At which biaxial strain in the (11-20) plane does the minimum optical phonon frequency of BaCd2P2 (P-3m1) reach 62.71 cm⁻¹, within 0.40 cm⁻¹? Calculations with PET-OMAD-S in UPET answer this. The available settings are limited to -3, -1.5, 0, +1.5 and +3 %.

At 0 %, the first calculation gives 67.26 cm⁻¹. This is above the target. To learn which way to go, a second run is made at -3 %. It gives 71.86 cm⁻¹. A linear estimate from the last two runs puts the target at about +3.0 %. The closest setting on offer is +3 %. It gives 62.90 cm⁻¹. This is within the tolerance. The search ends.